At what pressure does InCuTe2 (I-42d) reach an elastic constant C13 of 41.84 GPa, within 1.00 GPa? Calculations with PBEsol in VASP 6.6.1 can answer that, as follows. Of all the settings one might want, only 0, 1.5, 3 and 6 GPa can actually be computed.

At 6 GPa the result is 70.72 GPa. The first run used a setting at one end of the range, and its value came out too high. That leaves only the settings on one side, so the next run uses 1.5 GPa. It gives 49.49 GPa. A straight line through the last two runs reaches the target at about -0.1 GPa. The nearest available setting is 0 GPa, which gives 41.99 GPa. That counts as a match for the target, and the search is finished after three runs.